We run tblite 0.8.0 with GFN1-xTB at several values of the biaxial strain in the (001) plane until the mean nearest-neighbour distance of TaMo3Se2S6 (Pm) lies within 0.001 Å of 2.460 Å. We restrict the calculations to the settings -2, -1, 0, +1 and +2 %, since the setup admits no others.

We begin with a run at 0 %. It gives 2.466 Å. So far the value is too high. We know that stretching a crystal usually moves its atoms apart. The next run therefore uses -1 % and returns 2.460 Å. That meets the tolerance, so no further run is needed.